For CaTe (rock salt), the biaxial strain in the (001) plane is sought at which the band gap equals 1.237 eV within 0.010 eV. The search uses PBEsol as implemented in FLEUR MaX-R8.1. The available runs are restricted to -3.6, -2.4, -1.2 and 0 %.

Run one is made at 0 % and gives 1.367 eV. Next is -2.4 %, which gives 1.232 eV. It was chosen because the first run, at an extreme of the range, gave a value above the target, so only one side of the range was left to search. With this the target of 1.237 eV is met to within tolerance, and no further runs are needed.